Ge3C2 (Imm2): adjusting the share of Ge replaced by Si to set the formation energy

The question is at which share of Ge replaced by Si the formation energy of Ge3C2 (Imm2) reaches 0.36 eV/atom, within 0.02 eV/atom. I answered it with PET-OMat-S calculations in UPET. Only 0, 16.7, 66.7, 83.3 and 100 % are available as settings for the runs.

I started at 100 %, which gives -0.02 eV/atom.
The first result, taken at the outermost setting, was under the target. The search can only move one way from there, so 66.7 % followed, giving 0.11 eV/atom.
From the last two runs, a linear estimate lands at about 3 %. At 0 %, the closest setting available, the result is 0.47 eV/atom.
Linearly, the last two runs point to about 20 %. The nearest setting is 16.7 %, and the calculation there gives 0.37 eV/atom.
The value is acceptably close to 0.36 eV/atom, so no further runs are needed.

All runs mentioned so far are collected below in the order they were run.

| share replaced (%) | formation energy (eV/atom) |
|---|---|
| 100 | -0.02 |
| 66.7 | 0.11 |
| 0 | 0.47 |
| 16.7 | 0.37 |